Among 11 crystals of space group I4/m, one is sought whose band gap equals 0.615 eV within 0.100 eV. Each candidate is calculated in turn with vdW-DF-C09 in SIESTA.

Earlier calculations give the mean nearest-neighbour distance of each candidate, as listed in the following table.

| candidate | mean nearest-neighbour distance (Å) |
|---|---|
| Ba2CaWO6 | 2.143 |
| Sr2MgWS6 | 2.512 |
| ScAu4 | 2.885 |
| Sr2MgWO6 | 2.074 |
| In2Te5 | 2.887 |
| Sr2TiSnO6 | 2.091 |
| Ba2CaMoO6 | 2.138 |
| Sr2MgWSe6 | 2.650 |
| Mg4Sc | 3.081 |
| ScAg4 | 2.888 |
| Ga2Te5 | 2.736 |

For crystals of space group I4/m, earlier results show a general trend: where the mean nearest-neighbour distance is larger, the band gap is mostly smaller. This trend guides the choice. The search begins with Sr2MgWO6, and the calculation gives 2.955 eV. Since the result is above the target, a crystal with a larger mean nearest-neighbour distance is chosen next. This is Ga2Te5, whose mean nearest-neighbour distance is 2.736 Å, and its result is 0.696 eV. Since this result is within the tolerance of the target value, the search among the candidates is complete.